The band gap of CaCdF4 (R-3m) was to be brought to 4.12 eV, within 0.01 eV, by choosing the biaxial strain in the (10-10) plane. Each run used PBE in FLEUR MaX-R8.1. Runs were possible only at 0, +0.75, +1.5 and +2.25 %.

The search started at 0 %, which gave 4.25 eV. Since the opening run sat at the edge of the available settings and came out too high, only one direction was left to search. +0.75 % followed and returned 4.21 eV. The last two results, joined by a straight line, pointed to about +2.44 %. The nearest setting was +2.25 %, which gave 4.12 eV. As this lay within the tolerance, the search stopped here, having used three runs.